We searched for the share of As replaced by P that brought the volume per atom of AlBAsN (P-6m2) to 14.508 Å³, to within 0.040 Å³, using PBE+D3(BJ) calculations in the unnamed plane-wave code. Only a fixed set of settings was available for the simulations: 0, 25, 50, 75 and 100 %.

Starting at 100 %, the calculation returned 14.081 Å³.

Since the first run, at one end of the settings, had landed too low, the remaining candidates all lay on one side of it. The calculation at 50 % followed and returned 14.482 Å³. That was close enough to 14.508 Å³, and the search ended after two runs.